### Adjustment of the shear modulus of In2O3 (R-3c) by variation of the share of In replaced by Sc

For In2O3 (R-3c), the share of In replaced by Sc is to be found at which the shear modulus comes to 81.77 GPa, with a tolerance of 1.00 GPa. The runs are done with PBE in the unnamed plane-wave code. No settings other than 0, 25, 50, 75 and 100 % are accessible for the runs.

First, 0 % is tried. This gives 59.29 GPa. Too low a value was returned by the first run, made at an extreme setting. This left settings on a single side, of which 50 % was taken next. It gave 67.74 GPa. The direction was right, but the step was too short. A run further on, at 75 %, gives 73.85 GPa. Since the last step was in the right direction but too small, 100 % is calculated next, yielding 81.83 GPa. This result is accepted, as it falls within the tolerance of the target. The search required four runs. Between the runs, interpolation gives about 99.8 % for exactly 81.77 GPa.